The transverse strain of Al4Ga4AsP7 (P3m1) as a function of strain along [0001] under uniaxial stress

At which strain along [0001] under uniaxial stress does Al4Ga4AsP7 (P3m1) reach a transverse strain of 0.096 %, within 0.020 %? We answer this with PBEsol calculations in VASP 6.6.1. The available settings are -1, -0.5, +0.5 and +1 %, and runs are limited to these.

We start at +0.5 % and obtain -0.094 %. So far the result is too low. Given that a crystal that is stretched in one direction usually shrinks across it, -0.5 % is the natural next step, and it gives 0.097 %. That is close enough to the target of 0.096 %, and the search stops here.